The product of resistivity and mean free path of CuSn (NiAs type) is calculated at several values of pressure with PBEsol in VASP, until it reaches 8.85 ×10⁻¹⁶ Ω m² to within 0.01 ×10⁻¹⁶ Ω m². Calculations are available only at 0, 2, 4 and 6 GPa.

A first run at 0 GPa yields 8.91 ×10⁻¹⁶ Ω m². With the first result too high at an end of the range, only one side of the settings was left to try. Setting 2 GPa came next and yielded 8.85 ×10⁻¹⁶ Ω m². That is close enough to the target of 8.85 ×10⁻¹⁶ Ω m², and the search stops after two runs.